**Determination of the strain along [010] under uniaxial stress at which Ga3AlN4 (Amm2) attains a target mean nearest-neighbour distance**

The question addressed was at which strain along [010] under uniaxial stress the mean nearest-neighbour distance of Ga3AlN4 (Amm2) attains 1.9266 Å, within 0.0006 Å. It was answered by MACE-MPA-0 calculations performed with MACE. Runs are available at -1, 0, +1 and +2 % only.

A first calculation was made at +1 %, yielding 1.9353 Å. A value that is too high has been obtained up to this point. Since stretching a crystal usually moves its atoms apart, the setting 0 % is selected next, and the result is 1.9313 Å.

Drawing a straight line through the last two points yields about −1.2 % for the target. The next run was therefore performed at −1 %, giving 1.9269 Å. This lies within the tolerance, and the search is ended.